For WGe2 (I4/mmm), we look for the biaxial strain in the (100) plane that gives a maximum zone-centre phonon frequency without LO shift of 268.3 cm⁻¹ within 0.6 cm⁻¹, using PBEsol calculations in GPAW. Runs are possible only at -0.5, 0, +0.5 and +1 %, and the search therefore stays within this set.

Starting at 0 %, we find 272.7 cm⁻¹.

We are above the target and do not yet know the direction, so we probe +0.5 %. The result is 268.5 cm⁻¹. That meets the tolerance, so no further run is needed.